GaSb (zinc blende): vary biaxial strain in the (001) plane until the mean nearest-neighbour distance is 2.6763 Å (tolerance 0.0010 Å). Calculated with PBEsol using VASP. Runs are available only at 0, +1, +2 and +3 %.

Run 1, at +1 %: 2.6563 Å. Because stretching a crystal usually moves its atoms apart, a value that is too low calls for a step toward +2 %. Run at +2 %: 2.6659 Å.

Estimate by straight line: +3.1 %. Next run at +3 %: 2.6759 Å. This is within the tolerance around the target of 2.6763 Å, so the search ends here after three runs.

Summary of all runs above, oldest first:

\begin{tabular}{lr}
\hline
strain (\%) & mean nearest-neighbour distance (Å) \\
\hline
1 & 2.6563 \\
2 & 2.6659 \\
3 & 2.6759 \\
\hline
\end{tabular}